The question was which of 11 crystals of space group P3m1 would give an effective hole mass of 0.37 mₑ, with a tolerance of 0.02 mₑ. Candidates were calculated one after the other with r2SCAN in GPAW. Structural relaxation had been carried out earlier with PBEsol, and the relaxed structures were used as given. We started from the band gap of the candidates, which earlier calculations had already provided, as given below.

| candidate | band gap (eV) |
|---|---|
| Cd4SeS3 | 1.2 |
| AlIn2AsP2 | 1.2 |
| YScN2 | 1.6 |
| MgCd2Te3 | 1.7 |
| MgCd3Se2S2 | 1.5 |
| LaLuO3 | 4.6 |
| Mg3Zn2CdTe6 | 1.7 |
| Mg3Zn2CdS6 | 2.6 |
| Mg3Zn2CdSe6 | 1.9 |
| YScAlN3 | 0.7 |
| MgZnSe2 | 2.3 |

For crystals of space group P3m1, earlier results had shown that the band gap and the effective hole mass mostly rose together, with a larger band gap giving a larger effective hole mass. We relied on this when choosing.

1. The calculation for the first candidate, LaLuO3, gave 1.25 mₑ.
2. That was too high, so a crystal with a smaller band gap came next: Cd4SeS3, whose band gap was 1.2 eV. It gave 0.38 mₑ.

With this result close enough to 0.37 mₑ, the search among the crystals was complete.